Objective: identify which of 9 crystals that contain gallium has a bulk modulus of 177 GPa, within 5 GPa. The bulk modulus is calculated with MACE-MPA-0 in MACE, one candidate at a time. Candidate formation energies from earlier calculations are tabulated below.

| candidate | structure | formation energy (eV/atom) |
|---|---|---|
| MgAlGa3CdS8 | R3m | -0.78 |
| Ga6CoIr | Pmn2_1 | -0.33 |
| Sc4GaIn | P-6m2 | -0.42 |
| YSc4GaN6 | P2/c | -1.54 |
| Ga3In5Au4 | P-43m | -0.22 |
| GaIn3SbP3 | Amm2 | -0.22 |
| LaGa5Co | P4/mmm | -0.45 |
| TaNbGa2O8 | I-42d | -2.48 |
| Sc5Ga2N7 | C2/m | -1.37 |

Earlier results for crystals that contain gallium show that a higher formation energy mostly goes with a lower bulk modulus. This guides the choice among crystals that contain gallium.

First run: GaIn3SbP3, giving 62 GPa.

Since the value falls short of the target, YSc4GaN6 is chosen next for its lower formation energy of -1.54 eV/atom. Result: 175 GPa.

This crystal is the one sought. The search is complete.